Calculations with PBEsol in Quantum ESPRESSO, one candidate at a time, are used to find which of 11 films with (100) faces has an electron affinity of 5.18 eV, allowing 0.07 eV.

Earlier calculations already provide the band gap of each candidate, listed in the table below.

```
candidate         crystal structure    film  band gap (eV)
Cd3Hg2Se5(100)                I-4m2   4.3 Å          1.468
MgZn3Hg2O6(100)                  C2  10.1 Å          0.736
GaNO4(100)                      I-4   9.1 Å          3.076
Al2In3P5(100)                 I-4m2   8.1 Å          1.144
GaInAs2(100)                 Pmn2_1   4.2 Å          1.527
MnZnCl2F2(100)                 Cmmm  13.6 Å          0.909
HfTiO4(100)                  Pmn2_1   3.9 Å          4.354
SrTiO3(100)                  I4/mcm  11.0 Å          2.544
Ga3In2SbAs4(100)              I-4m2   8.4 Å          0.538
AlGaInN3(100)                  C2/m  22.5 Å          0.149
Ga2In3P5(100)                    C2  18.0 Å          1.104
```

In earlier calculations on films with (100) faces, a larger band gap has mostly been accompanied by a smaller electron affinity, which gives the search a sensible direction. The calculation begins with SrTiO3(100) and returns 3.77 eV. That is too low, so the next candidate should have a smaller band gap: MgZn3Hg2O6(100), with 0.736 eV. It gives 5.16 eV. That falls inside the tolerance, so this is the crystal the search set out to find.